Density of Y2CdS4 (spinel) as a function of biaxial strain in the (001) plane

Sought here is the biaxial strain in the (001) plane at which Y2CdS4 (spinel) attains a density of 3.95 g/cm³, within 0.01 g/cm³, as calculated with r2SCAN in the unnamed code. Only the following settings are available for the runs: -3, -1.5, 0, +1.5 and +3 %.

The search begins at 0 %, which gives 3.91 g/cm³.

It is known that stretching a crystal usually lowers its density. As the current value is too low, the next setting is -3 %, and it gives 4.01 g/cm³.

Drawing a straight line through the last two results puts the target near -1.2 %, so the next run is at -1.5 %. It gives 3.95 g/cm³.

Since the result falls within the tolerance of the target, the search ends.